Ge (diamond): adjusting the thickness of a hydrogen-capped film with (001) faces to reach a set minimum direct gap

Suppose we need Ge (diamond) with a minimum direct gap of 1.03 eV, within 0.06 eV. Which thickness of a hydrogen-capped film with (001) faces achieves this? Calculations with PBE in GPAW will tell. Calculations are available only at the following settings: 5.8, 8.6, 11.5 and 14.4 Å.

At 11.5 Å, the first result is 0.77 eV.
So far the value is below the target. A second point at 8.6 Å gives 1.07 eV.
Here the result meets the target within the tolerance, and the search is complete after two runs.